### Which of the crystals that contain oxygen has the wanted density?

Here it is shown how one of 10 crystals that contain oxygen can be found with a density within 0.200 g/cm³ of 1.723 g/cm³. Each calculation is made with PBE in the unnamed code and covers a single candidate.

The mean atomic mass of each candidate is already known and is listed in the following table.

| candidate | mean atomic mass (u) |
|---|---|
| BO (P2_13) | 13 |
| CaO (wurtzite) | 28 |
| BiSb2O2 (P6/mmm) | 97 |
| Be3TeO2 (P4mm) | 31 |
| Lu4ZrO (I4/mmm) | 135 |
| Nb3Si2O (P4/mbm) | 58 |
| Zn4S3O (I-42m) | 47 |
| GaO2 (P4_2/mnm) | 34 |
| Cs3O2 (P-3m1) | 86 |
| Ca4AlO (F-43m) | 34 |

From earlier results it is known that, for crystals that contain oxygen, the density is mostly higher when the mean atomic mass is higher. This rule, which is limited to crystals that contain oxygen, is followed here.

A value of 4.338 g/cm³ is obtained for Zn4S3O, the first candidate. The value is too high. The next candidate is therefore BO, whose mean atomic mass of 13 u is lower, and 1.877 g/cm³ is found for it. The target, 1.723 g/cm³, is met within the tolerance, so the search ends with this crystal after two runs.